### Matching a target Debye temperature within crystals that contain cobalt

Which of 10 crystals that contain cobalt has a Debye temperature of 340.15 K, within 6.00 K? The Debye temperature is calculated with PET-OMat-S in UPET, one candidate at a time.

Values of volume per atom, known from earlier calculations, are as follows for each candidate.

| candidate | volume per atom (Å³) |
|---|---|
| MnFeCo3Ni3 (P-4m2) | 11.10 |
| MnCoSb (I-4m2) | 16.38 |
| CrCoSi (P6_3/mmc) | 11.38 |
| CoNi2Pd (I-4m2) | 12.01 |
| Al9CoNi5 (R3) | 13.79 |
| CoNi2W2Si4 (P3m1) | 14.17 |
| MnFeCoPd (P4mm) | 13.26 |
| Al4CoAs4Se (R3m) | 23.06 |
| Co2AsP (P-6m2) | 12.92 |
| Co2NiAg (Pmm2) | 12.65 |

For crystals that contain cobalt, earlier results suggest that a larger volume per atom usually comes with a lower Debye temperature, so the choice follows that trend.

The first candidate is CrCoSi. Its Debye temperature comes out as 480.45 K. The value is too high. Moving to a larger volume per atom, we calculate MnCoSb, whose volume per atom is 16.38 Å³, and obtain 304.48 K. A linear estimate places the target near a volume per atom of 15.37 Å³. The next candidate is CoNi2W2Si4 (14.17 Å³), the closest of those remaining, with a result of 341.05 K. This matches the target of 340.15 K within the tolerance. The crystal sought has been found.